**Finding a crystal with a given minimum direct gap among crystals of space group R-3m**

Using PBE in GPAW, we look through 10 crystals of space group R-3m one by one for a minimum direct gap of 1.533 eV, within 0.070 eV. Structures were not relaxed in these runs but taken from a prior relaxation with PBEsol. The following table lists the candidates together with their mean atomic mass, known beforehand.

```
candidate  mean atomic mass (u)
BaPbS2                    102.2
TiCdN2                     47.1
Mg2Pt3O8                   58.6
KNaF2                      25.0
CuAgCl2                    60.6
AgBiSe2                   118.7
GaAlN2                     31.2
LiAgF2                     38.2
YCuO2                      46.1
Si3Ge3N8                   29.6
```

Previous results for crystals of space group R-3m point to a trend: a higher mean atomic mass mostly comes with a smaller minimum direct gap. The search follows this trend. A first calculation, for BaPbS2, yields a minimum direct gap of 1.810 eV. Since the value is too high, a crystal with a higher mean atomic mass comes next. That is AgBiSe2, at 118.7 u, and it yields 1.535 eV. This is the crystal in question, found after two runs.